Which of the films that contain oxygen has the wanted ionisation energy

We look for a crystal with an ionisation energy of 7.044 eV, allowing 0.200 eV, among 12 films that contain oxygen. One candidate at a time is calculated with r2SCAN in the unnamed plane-wave code.

Previous calculations provide the band gap of each candidate. They are listed in the table below.

| candidate | crystal structure | film | band gap (eV) |
|---|---|---|---|
| HfSiO4(110) | I4_1/amd | 9.4 Å | 5.072 |
| CO2(001) | P4_12_12 | 4.2 Å | 5.943 |
| In2O3(0001) | R-3c | 9.8 Å | 1.955 |
| LaTaSiGeO8(100) | I-4m2 | 10.4 Å | 3.038 |
| Nb2O5(010) | Pmmn | 19.3 Å | 1.656 |
| ZnMoO4(110) | P2/c | 7.2 Å | 2.768 |
| TiWO5(100) | Pmn2_1 | 9.5 Å | 1.506 |
| CaCu2O3(100) | Pmmn | 8.1 Å | 0.471 |
| Zn2SiO4(010) | Pbam | 4.7 Å | 2.172 |
| SiO2(110) | rutile | 6.0 Å | 5.079 |
| BaSr2MgO4(11-20) | – | 8 Å, Mg at the surface | 2.138 |
| TiNiO3(0001) | R-3 | 9.2 Å | 1.612 |

Within films that contain oxygen, the ionisation energy has mostly been higher where the band gap is larger, according to earlier results. This rule, limited to films that contain oxygen, steers the choice of candidates.

The first calculation, for HfSiO4(110), gives an ionisation energy of 8.217 eV. Because this is too high, we try LaTaSiGeO8(100), which has a smaller band gap (3.038 eV), and obtain 7.137 eV. This is close enough to 7.044 eV, so this crystal is the answer to the search.